The aim is to find the share of Li replaced by Cs at which the transverse speed of sound of LiF (rock salt) equals 1.584 km/s, within a tolerance of 0.040 km/s. The calculations use PBEsol in VASP. The set of settings at which calculations were possible is limited to 0, 25, 50, 75 and 100 %.

The first calculation, at 25 %, gives 2.471 km/s. The value lies above the target. To establish the direction in which to proceed, a second run is made at 75 %, with the result 1.708 km/s. The direction was correct but the step too small. A further run at 100 % yields 1.516 km/s. The search ends without a suitable setting. Although 1.584 km/s lies between the results for 75 % and 100 %, which are adjacent among the available settings, both fall outside the tolerance. Of these, 100 % comes closest, giving 1.516 km/s, and a straight line between the two results would reach the target near 91 %.

The complete sequence of runs is given in the table that follows, beginning with the earliest.

```
share replaced (%)  transverse speed of sound (km/s)
25                                             2.471
75                                             1.708
100                                            1.516
```